Here the in-plane stress of In2Ag2Te3Se (C2) should come out at 0.69 GPa, within 0.10 GPa. The unknown is the biaxial strain in the (001) plane. We search for it with PBEsol runs in GPAW. Runs are only possible at -2.4, -1.2, +1.2 and +2.4 %.

A first calculation at −1.2 % gives −0.67 GPa. The current value is too low. It is known that more stretching needs more tensile stress. This points towards +2.4 %, which gives 1.24 GPa. Fit a straight line to the last two points. It meets the target at about +1.4 %. So the next run is at +1.2 %, the nearest setting, and gives 0.64 GPa. The target is met, so the search finishes.

All of these runs are collected in the following table. They appear in the order they were carried out.

```
strain (%)  in-plane stress (GPa)
−1.2                        −0.67
2.4                          1.24
1.2                          0.64
```